FeAs (Pnma): finding the biaxial strain in the (100) plane that gives a chosen mean nearest-neighbour distance

At what biaxial strain in the (100) plane does the mean nearest-neighbour distance of FeAs (Pnma) reach 2.317 Å, within 0.001 Å? Calculations with SevenNet-l3i5 in SevenNet answer this question. Runs are possible at -1.5, -0.75, 0, +0.75 and +1.5 % and at no other setting.

A first calculation at 0 % gives 2.323 Å.
The value so far is too high. It is known that stretching a crystal usually moves its atoms apart. The next setting is therefore -0.75 %, on the side this points to. It gives 2.320 Å.
A linear estimate from the last two runs puts the target near -1.50 %. We run at -1.5 %, the closest available setting, and obtain 2.317 Å.
With this result the target is met within the tolerance. In total the search took three runs.